The target is a density of 6.60 g/cm³ ± 0.01 g/cm³ for Ti2Cd (I4/mmm). The required biaxial strain in the (001) plane is found from PBEsol runs in VASP 6.6.1. The accessible settings are restricted to -0.8, 0, +0.8 and +1.6 %.

The first run, at +1.6 %, gives 6.46 g/cm³. The current value is too low, and stretching a crystal usually lowers its density. The search therefore moves to 0 %, with 6.55 g/cm³. The linear estimate is about −0.89 %. Its nearest available setting, −0.8 %, returns 6.60 g/cm³. With this result within tolerance, the search for 6.60 g/cm³ ends.

The complete sequence of runs is given in the following table.

```
strain (%),density (g/cm³)
1.6,6.46
0,6.55
-0.8,6.60
```